Among 12 crystals that contain indium, a crystal with a minimum direct gap of 1.519 eV within 0.100 eV is sought. The minimum direct gap is obtained for one candidate after another from GLLB-SC calculations in GPAW. The geometries were taken from an earlier relaxation with PBE. For all candidates, the mean atomic mass is available in advance, as given in the following table.

```
candidate,structure,mean atomic mass (u)
GaInAsP,P3m1,72.6
Al2GaInP4,P-42m,45.3
InAgSeS,I2_12_12_1,83.4
AlInO3,P6_3/mmc,38.0
AlIn3O6,R3,46.7
GaInP2,P-4m2,61.6
Al5InSb6,P31m,81.7
Y2GaInN4,P-42m,52.3
AlInO3,R3c,38.0
Cs2InCuBr6,I4/mmm,92.4
Al2GaInN4,P-42m,36.8
Al2InN3,Cm,35.1
```

The selection relies on a trend seen in earlier results for crystals that contain indium: those with a higher mean atomic mass mostly have a smaller minimum direct gap.

The search begins with Y2GaInN4. Its minimum direct gap is calculated as 1.633 eV.

Since the result exceeds the target, the next candidate should have a higher mean atomic mass. This is GaInP2 (61.6 u), which gives 1.554 eV.

This crystal meets the target of 1.519 eV within the tolerance and is the one sought.